# Searching crystals of space group P3m1 for a wanted mean nearest-neighbour distance

The aim is to find, among 13 crystals of space group P3m1, one with a mean nearest-neighbour distance of 2.239 Å, within 0.030 Å. We calculate the mean nearest-neighbour distance for one candidate at a time with PBE in VASP. The mean atomic mass is already known for every candidate and is listed below.

| candidate | mean atomic mass (u) |
|---|---|
| Zn3Cd2CuO6 | 48 |
| VCrMo4N6 | 48 |
| InAlN2 | 42 |
| Zr2HfCN2 | 67 |
| In2Cu3Au3Sn | 126 |
| EuZn2AsP | 78 |
| Mg8Te3SeS4 | 49 |
| Pb2SbBr | 154 |
| AlCoPt | 94 |
| HfMo2SiC2 | 70 |
| CuAuSnBi | 147 |
| Al3CoNiAg | 51 |
| Al3Ga2BN6 | 26 |

Earlier results for crystals of space group P3m1 show that those with a higher mean atomic mass mostly have a larger mean nearest-neighbour distance. This helps decide which candidate to try next. The search begins with Zn3Cd2CuO6, at 2.030 Å. That is too low, so next comes a crystal with a higher mean atomic mass: HfMo2SiC2, at 70 u. It gives 2.249 Å. That fits, so the search stops with this crystal.